Target: a density of states near the Fermi level of 0.24 states/eV per atom, within 0.02 states/eV per atom. Candidates: 12 crystals that contain silicon. Method: rev-vdW-DF2 in Quantum ESPRESSO, one candidate per run. The crystal structures had been relaxed with PBEsol before these calculations.

For all candidates the mean atomic mass is available in advance:

```
candidate	structure	mean atomic mass (u)
SiGe2Pb	P3m1	95.1
SiGe2Sn	P3m1	73.0
Ni2PdPtSi4	Pm	66.4
ZrHfMoSi6	P2	59.4
WSiGe	I4mm	94.9
ZrVMoSi6	P2	45.2
ZrNbV2Si4	Pmm2	49.8
ZrSiGe2	P3m1	66.1
SiSn3	P3m1	96.1
Si5Ge3Sn2	R3m	59.6
NbV2WSi4	Pmm2	61.4
ZrTiMoSi6	P2	44.8
```

In earlier results for crystals that contain silicon, mean atomic mass and density of states near the Fermi level mostly change in opposite directions. Candidates are chosen accordingly.

The search starts with NbV2WSi4, which gives 0.57 states/eV per atom.

Too high. Moving to a higher mean atomic mass, the next run is WSiGe (mean atomic mass 94.9 u), with a result of 0.16 states/eV per atom.

Too low. Moving to a lower mean atomic mass, the next run is SiGe2Sn (mean atomic mass 73.0 u), with a result of 0.06 states/eV per atom.

SiGe2Sn moved the result away from the target. The mean atomic mass is evidently an incomplete guide, and the search continues. Since the value is below the target, ZrSiGe2 is chosen next for its lower mean atomic mass of 66.1 u. It yields 0.45 states/eV per atom.

A straight line through the last two results puts the target at a mean atomic mass of about 69.8 u. Of the remaining candidates, Ni2PdPtSi4 comes nearest (66.4 u), and it gives 0.25 states/eV per atom.

With this result the target of 0.24 states/eV per atom is met. This is the crystal sought.